Locating the biaxial strain in the (0001) plane at which ScAlN2 (P3m1) attains a prescribed mean nearest-neighbour distance

We ask what biaxial strain in the (0001) plane brings the mean nearest-neighbour distance of ScAlN2 (P3m1) to 1.927 Å, allowing a deviation of 0.001 Å. The answer is sought through calculations with PBEsol in Quantum ESPRESSO. The calculations, however, can be carried out only at the settings -4.5, -3, -1.5 and 0 %, and the answer must therefore be sought among these values.

At 0 %, the starting point, the result is 1.940 Å. It is known that stretching a crystal usually moves its atoms apart. With the current value too high, this fixes the side on which the search must continue, and the run with -3 % returned 1.927 Å. At -3 % the value of 1.927 Å is close enough to 1.927 Å, and the search is complete after two runs.